I searched for the biaxial strain in the (001) plane that gave Al2SiO5 (Pnnm) a mean nearest-neighbour distance of 1.713 Å within 0.001 Å, calculating each setting with PBE in VASP 6.6.1. Runs were possible at -2.25, -1.5, -0.75 and 0 % and at no other settings.

I started at 0 %, which gave 1.717 Å.

The result so far was too high, and stretching a crystal usually moves its atoms apart. That pointed to -0.75 % as the next setting, which gave 1.713 Å.

The result was within the tolerance, which ended the search after two runs.